# Selecting from films with (010) faces that contain selenium by electron affinity

Among 12 films with (010) faces that contain selenium, we look for an electron affinity of 4.36 eV, give or take 0.05 eV. The candidates are calculated one after another using PBEsol in VASP. Earlier calculations give the band gap of each candidate, listed below.

```json
[
  {"candidate": "Zn5TeSe2S2(010)", "crystal structure": "Imm2", "film": "4.0 Å", "band gap (eV)": 1.88},
  {"candidate": "MgCdSe2(010)", "crystal structure": "Pmn2_1", "film": "8.5 Å", "band gap (eV)": 2.11},
  {"candidate": "NaLiY2Se4(010)", "crystal structure": "C2/m", "film": "6.1 Å", "band gap (eV)": 1.16},
  {"candidate": "Zn3SeS2(010)", "crystal structure": "Imm2", "film": "11.6 Å", "band gap (eV)": 1.97},
  {"candidate": "GeSnTeSe(010)", "crystal structure": "Cm", "film": "6.3 Å", "band gap (eV)": 0.46},
  {"candidate": "Pb4Te2SeS(010)", "crystal structure": "C2/m", "film": "11.0 Å", "band gap (eV)": 0.18},
  {"candidate": "Cd2SeS(010)", "crystal structure": "Pmc2_1", "film": "14.6 Å", "band gap (eV)": 1.05},
  {"candidate": "GeSe2(010)", "crystal structure": "Fdd2", "film": "21.6 Å", "band gap (eV)": 1.38},
  {"candidate": "AlAgSeS(010)", "crystal structure": "Cc", "film": "8.2 Å", "band gap (eV)": 1.81},
  {"candidate": "MgCd3Se2S2(010)", "crystal structure": "Cm", "film": "10.5 Å", "band gap (eV)": 1.72},
  {"candidate": "Cd5Se2S3(010)", "crystal structure": "Cm", "film": "6.3 Å", "band gap (eV)": 1.63},
  {"candidate": "Hg5Te4Se(010)", "crystal structure": "Cm", "film": "9.1 Å", "band gap (eV)": 0.61}
]
```

We let earlier results for films with (010) faces that contain selenium guide the choice. In those, the ones with a larger band gap mostly have a smaller electron affinity.

We start with NaLiY2Se4(010), whose electron affinity comes out as 3.28 eV. We need to go up, so we try a smaller band gap: GeSnTeSe(010) at 0.46 eV, which gives 4.17 eV. Drawing a straight line through the two latest results suggests a band gap of about 0.31 eV. The closest remaining candidate is Pb4Te2SeS(010) (0.18 eV), which gives 4.33 eV. This crystal is the one we were looking for, and the search stops here.